So, for TiNiGe (half-Heusler): which share of Ti replaced by Zr brings its longitudinal speed of sound to 6.06 km/s, to within 0.02 km/s? We'll work it out with HSE06, using the unnamed code. Keep in mind that the choices are 0, 25, 50, 75 and 100 %. We can't do a run at any other setting.

At 75 %, the result is 6.16 km/s. That's too high, and from one run we can't tell which way to go, so we try 25 %. It gives 6.40 km/s. A straight line through the last two runs hits the target at about 96 %. The nearest setting we can use is 100 %, which gives 6.07 km/s. This is close enough to 6.06 km/s, within the tolerance, so the search is done after three runs.